At which strain along [010] under uniaxial stress does the mean nearest-neighbour distance of GeSn3O8 (C2/m) come to 1.985 Å, within 0.001 Å? To answer this, PET-OMat-S calculations are run in UPET 0.3.1 at several settings. No run can be made at settings other than -2.4, -1.6, -0.8 and 0 %.

The search starts at -2.4 %, where the result is 1.982 Å. A result that is too low can be corrected with a known relation, namely that stretching a crystal usually moves its atoms apart. Following it, the search continues at -0.8 %, which gives 1.988 Å. The last two results define a straight line that reaches the target at about -1.60 %. Since the closest setting available is -1.6 %, the next run uses it and gives 1.985 Å. This result is within the tolerance, so the search ends here.

The table below lists every run described above, in the order in which it was made.

| strain (%) | mean nearest-neighbour distance (Å) |
|---|---|
| -2.4 | 1.982 |
| -0.8 | 1.988 |
| -1.6 | 1.985 |